# The in-plane stress of Zr2Al (I4/mcm) as a function of biaxial strain in the (001) plane

The question for Zr2Al (I4/mcm) is which biaxial strain in the (001) plane puts its in-plane stress at 0.701 GPa, allowing 0.100 GPa either way. We find out with r2SCAN calculations in GPAW. The settings available for the runs were -1, -0.5, +0.5 and +1 %, and no others.

We start at +1 %, which gives 1.224 GPa.

The value so far is too high. Since more stretching needs more tensile stress, the next setting should lie on the side that corrects this, so we try +0.5 %, which gives 0.659 GPa. Since the result now agrees with the target within the tolerance, no further runs are needed.